Using VASP 6.6.1 with PBEsol, we search for the shear strain between [001] and [100] that brings the mean nearest-neighbour distance of Si3Ge (Pmc2_1) to 2.353 Å within 0.001 Å. No setting other than 0, +2.25, +4.5 and +6.75 % can be sampled.

The search begins at +6.75 %, with a result of 2.349 Å. The first run used a setting at one end of the available range and gave a value below the target, so only settings on one side remain. The next run, at +4.5 %, gives 2.353 Å. This lies within the tolerance, and the search ends after two runs.